### Screening crystals of space group P4/mmm for a target c-axis phonon-limited resistivity at 300 K

We seek a crystal with a c-axis phonon-limited resistivity at 300 K of 31.5 μΩ cm, within 3.0 μΩ cm, among 12 crystals of space group P4/mmm. Each candidate is calculated in turn with PBEsol, using the unnamed plane-wave code. Previous calculations have determined the Drude plasma energy of all candidates. The table gives these results.

| candidate | Drude plasma energy (eV) |
|---|---|
| TaAu3 | 6.606 |
| Al2Ir | 6.693 |
| HfTiCN | 5.937 |
| HfMoSi4 | 4.787 |
| AgAu2Sn | 6.970 |
| TiTaCN | 7.603 |
| TiVB2 | 5.957 |
| Cu5Ag | 8.484 |
| Ta3GaRu2 | 4.213 |
| In4NiCu | 7.441 |
| Ti3Rh2Mo | 3.755 |
| Y3Zn2Ag | 3.176 |

For crystals of space group P4/mmm, the c-axis phonon-limited resistivity at 300 K has mostly decreased as the Drude plasma energy increased in earlier results. The choice of the next candidate follows this pattern.

The search starts with Y3Zn2Ag, which gives 81.0 μΩ cm. Too high a value calls for a higher Drude plasma energy. The candidate TiVB2, with 5.957 eV, is calculated next and gives 7.4 μΩ cm. Drawing a straight line through the two latest results gives a Drude plasma energy of roughly 5.046 eV. Among those left, HfMoSi4 lies nearest, at 4.787 eV. It yields 33.5 μΩ cm. This crystal meets the target of 31.5 μΩ cm within the tolerance. Three runs were needed in total.